**Selecting from crystals that contain gallium by target band gap**

One candidate at a time, the band gap of 11 crystals that contain gallium is calculated with PBEsol in Quantum ESPRESSO until one comes to 2.5 eV within 0.1 eV. Earlier calculations supply the formation energy for the candidates, tabulated here.

\begin{tabular}{lr}
\hline
candidate & formation energy (eV/atom) \\
\hline
Y3Sc2GaN6 (Cm) & -1.58 \\
Al2Ga2SbAs3 (P-4m2) & -0.27 \\
Ga2In2AsN3 (R3m) & -0.09 \\
Al3Ga2AsP4 (Cm) & -0.48 \\
Al3GaNi4 (P4/mmm) & -0.60 \\
Ga4InSb2P3 (Cm) & -0.22 \\
AlGa3TlP5 (R3m) & -0.28 \\
Al2Ga2InSb5 (R3m) & -0.10 \\
AlGa7As6N2 (R3) & -0.20 \\
Al3Ga2N5 (R3m) & -1.12 \\
ScAlGaN3 (Cc) & -1.27 \\
\hline
\end{tabular}

Earlier results suggest that, within crystals that contain gallium, the band gap is mostly smaller where the formation energy is higher. This informs the next choice. The first candidate is AlGa7As6N2, with a band gap of 0.0 eV. The last result is too low, so a crystal with a lower formation energy comes next: Al3Ga2N5, at -1.12 eV/atom. It gives 2.8 eV. As the value is above the target, Al3GaNi4 is chosen next for its higher formation energy of -0.60 eV/atom. It yields 0.0 eV. Search closed without a match. On the results so far and the rule guiding the search, the wanted crystal should have a formation energy between -1.12 eV/atom and -0.60 eV/atom, but none of the untried candidates falls within that range. The nearest result was that of Al3Ga2N5, at 2.8 eV.